A maximum zone-centre phonon frequency without LO shift of 973.7 cm⁻¹, within 10.0 cm⁻¹, is the target for a search among 10 crystals that contain oxygen. Each candidate is calculated in turn with SevenNet-l3i5 in SevenNet. For each candidate, the mean nearest-neighbour distance has been obtained in earlier calculations. The values are as follows.

```
candidate,structure,mean nearest-neighbour distance (Å)
Y2SiGeO7,Cm,1.796
K3SbO3,I-43m,2.294
ZrTi2WO8,Pmmm,2.017
HgSiSnO,R3m,2.262
BaZrAl2O6,P4/mmm,2.018
AlGa2InO6,P-3m1,1.981
ScPO4,I-4,1.612
Ca2TaAlO6,P4/mmm,2.053
ZrTi2Pb3O9,P4/mmm,2.153
TiIrO4,P2_1/c,1.969
```

Earlier results for crystals that contain oxygen show that those with a larger mean nearest-neighbour distance mostly have a lower maximum zone-centre phonon frequency without LO shift. For crystals that contain oxygen, this is used to guide the choice. Calculation of the first candidate, Ca2TaAlO6, yields 788.7 cm⁻¹. A smaller mean nearest-neighbour distance is sought because the last value is too low. The candidate Y2SiGeO7 (1.796 Å) is taken and gives 980.6 cm⁻¹. The target of 973.7 cm⁻¹ is met, so this is the crystal that was looked for.